The aim here is to find the strain along [110] under uniaxial stress at which Ba2ScNbO6 (P4/mmm) has a volume per atom of 14.385 Å³, within 0.005 Å³. The volume per atom was calculated with PBE in GPAW 26.7.0. The setting can take only the values -0.5, 0, +0.5 and +1 %, and no other values were available for the calculations.

We started at 0 %, which gives 14.314 Å³. At this point the value is too low. It is known that stretching a crystal usually gives it more volume. Following this, we chose +1 %, which gives 14.387 Å³. This is within the tolerance, so the search is complete. If one interpolates between the runs, 14.385 Å³ is reached exactly at roughly +0.973 %.